For NiBr2 (R-3m), we seek the biaxial strain in the (0001) plane at which the density equals 5.073 g/cm³ within 0.008 g/cm³, using PBE+D3(BJ) calculations in VASP. For reference, the available settings are 0, +0.8, +1.6 and +2.4 %, and no others.

Starting at 0 %, the calculation gives 5.232 g/cm³. It is known that stretching a crystal usually lowers its density. With the current value too high, the next setting to try is +0.8 %, which yields 5.176 g/cm³. From the last two runs, a linear estimate gives roughly +2.27 %. The next run is at +2.4 %, the nearest available setting, with a result of 5.068 g/cm³. This lies within the tolerance, so the search ends after three runs.